### Worked example: searching crystals that contain gallium for a target band gap

We are looking for a band gap of 6.0 eV, within 0.1 eV, among 12 crystals that contain gallium. The band gap is calculated for one crystal at a time, with HSE06@PBE in GPAW. Before these calculations, the crystal structures had been relaxed with r2SCAN. We already know the mean atomic mass of every candidate, as listed below.

```
candidate      structure  mean atomic mass (u)
AlGa2As2P           P3m1                    58
Al2Ga3InN6            Pm                    38
GaAlSb2              R3m                    85
SrCaGaSbO6           I-4                    42
GaBO3               R-3c                    26
AlGaInN3              Cm                    42
AlGa2SbAs2            Cm                    73
Al2Ga3InAs6           Pm                    69
Ga2HgSe4             I-4                    94
Al2GaInN4          P-6m2                    37
GaN          zinc blende                    42
Al2Ga3InN6          P31m                    38
```

To choose the next candidate, we use a trend from earlier results for crystals that contain gallium: where the mean atomic mass is higher, the band gap is mostly smaller.

As a first try we take SrCaGaSbO6. The calculated band gap is 3.5 eV. Since the result is too low, GaBO3 comes next. Its mean atomic mass of 26 u is lower. The calculation gives 6.0 eV. This crystal fits the target, and the search is done.